Exercise: screening crystals that contain manganese for a target maximum atomic spin moment

Our target is a maximum atomic spin moment of 3.044 μB, with a tolerance of 0.080 μB. The candidates are 9 crystals that contain manganese. We compute their maximum atomic spin moments one by one with PBEsol in GPAW. The crystal structures were relaxed beforehand with rev-vdW-DF2. We already know the density of states near the Fermi level for every candidate from earlier calculations. They are collected in the following table.

| candidate | DOS within 0.2 eV of the Fermi level (states/eV per atom) |
|---|---|
| Mn2BiBr (R3m) | 0.73 |
| Mn2SbBr (R3m) | 0.51 |
| MnPb2N2 (I4/mmm) | 0.25 |
| Mn2As3P2Cl3 (P31m) | 0.17 |
| MnZnO2 (P4mm) | 0.24 |
| Mn2AsBr (R3m) | 0.49 |
| MnWP2Br2 (P-6m2) | 0.38 |
| MnTeS (P-6m2) | 0.65 |
| MnFeSe2 (P-4m2) | 0.81 |

For crystals that contain manganese, earlier results link the density of states near the Fermi level to the maximum atomic spin moment. A higher density of states near the Fermi level mostly comes with a smaller maximum atomic spin moment. The search follows this trend.

1. A first calculation for Mn2BiBr yields a maximum atomic spin moment of 2.958 μB.
2. We are below the target. We therefore move to a lower density of states near the Fermi level. The candidate MnTeS has 0.65 states/eV per atom and gives 1.731 μB.
3. For MnTeS, the value went the wrong way. So the density of states near the Fermi level does not fully determine the outcome. The search goes on. We are below the target. We therefore move to a lower density of states near the Fermi level. The candidate MnPb2N2 has 0.25 states/eV per atom and gives 3.063 μB.

This is within the tolerance. So this crystal is the one we were looking for.